Target: a band gap of 0.43 eV for WMoTe3S (P3m1), within 0.01 eV. The strain along [1-100] under uniaxial stress is varied in LDA runs with GPAW. Structures come from an earlier relaxation with rVV10. Runs are possible only at -2, -1, 0, +1 and +2 %.

A first run at 0 % yields 0.30 eV. This is below the target. With a single run the direction is unclear, so +1 % is tried next: 0.24 eV.

The linear estimate from the last two runs is about -2.2 %, so the next run is at -2 %, the nearest setting: 0.43 eV. This meets the target of 0.43 eV within tolerance, and no further runs are needed.